Biaxial strain in the (0001) plane required for a given volume per atom of MgAl2Se2S2 (R-3m)

For MgAl2Se2S2 (R-3m), the biaxial strain in the (0001) plane is sought at which the volume per atom equals 21.55 Å³ within 0.05 Å³. All runs use MACE-MPA-0+D3(BJ) in MACE. Of all possible settings, only -2.4, -1.6, -0.8 and 0 % are covered by calculations.

The search begins at 0 %, with a result of 22.18 Å³. So far the result is too high, and stretching a crystal usually gives it more volume. The search therefore moves to −1.6 %, which gives 21.66 Å³. Moving further in the same direction, to −2.4 %, gives 21.40 Å³. The search ends without a match. The target of 21.55 Å³ falls between the results for −2.4 % and −1.6 %, two neighbouring settings, and neither is within the tolerance. −1.6 % is closer, with 21.66 Å³, and a straight line between the results meets the target at about −1.94 %.